Which of 8 crystals that contain indium has a band gap of 1.90 eV, to within 0.02 eV? To answer this, the band gap is calculated for one candidate at a time, with PBE0@PBE in GPAW 26.7.0. The calculations use structures that had previously been relaxed with PBE+D3(BJ).

For each candidate we already know the mean atomic mass, as listed below.

```
candidate    structure  mean atomic mass (u)
In2SeS           P-3m1                  85.2
Ga7InTe3Se5       P3m1                  86.3
In6Se5S             Cm                  93.0
AlInSe2             Cm                  74.9
GaIn3Se4            Pm                  91.3
InBiTeSe2          R3m                 121.9
InTe             P-6m2                 121.2
GaInSe2           P3m1                  85.6
```

Earlier results for crystals that contain indium show that those with a higher mean atomic mass mostly have a smaller band gap. This guides the choice of the next candidate.

Starting with InBiTeSe2, we obtain a band gap of 1.23 eV.

Since the value falls short of the target, the next candidate should have a lower mean atomic mass. This is GaIn3Se4, at 91.3 u, which yields 1.61 eV.

That is too low, so the next candidate is a crystal with a lower mean atomic mass: AlInSe2, whose mean atomic mass is 74.9 u. It gives 2.40 eV.

Assuming a straight line through the last two results gives an estimated mean atomic mass of 85.3 u. Of the candidates still open, In2SeS, with 85.2 u, is closest. It gives 1.91 eV.

This crystal meets the requirement, and the search is complete.